### Searching crystals that contain silicon for a given Young's modulus

I wanted to find, among 10 crystals that contain silicon, one with a Young's modulus of 86 GPa give or take 10 GPa. Each candidate was calculated in turn with LDA in CP2K. I collected the mean nearest-neighbour distance of the candidates from earlier calculations in this table:

```
candidate	mean nearest-neighbour distance (Å)
SiSn (R-3m)	2.5159
SiC (P-6m2)	1.7443
CoSi (P2_13)	2.2813
SiGeSn2O8 (Immm)	1.8442
CdSiAs2 (I-42d)	2.4168
Si5Ge3 (P-43m)	2.3529
Si5Pb (P3m1)	2.3686
SiCO4 (F-43m)	1.3976
Si7Sn (Pmm2)	2.3571
Si3Ge3N8 (R3)	1.7503
```

I chose the next candidate using a trend from earlier results: for crystals that contain silicon, a larger mean nearest-neighbour distance mostly means a lower Young's modulus. The first candidate is CoSi, and its Young's modulus comes out as 330 GPa. Since the value is too high, the next choice is SiSn, whose mean nearest-neighbour distance is larger at 2.5159 Å. The result is 75 GPa. The straight line through the last two points hits the target around a mean nearest-neighbour distance of 2.5058 Å. CdSiAs2 is closest among the rest, with 2.4168 Å, and gives 90 GPa. So this is the crystal I was looking for.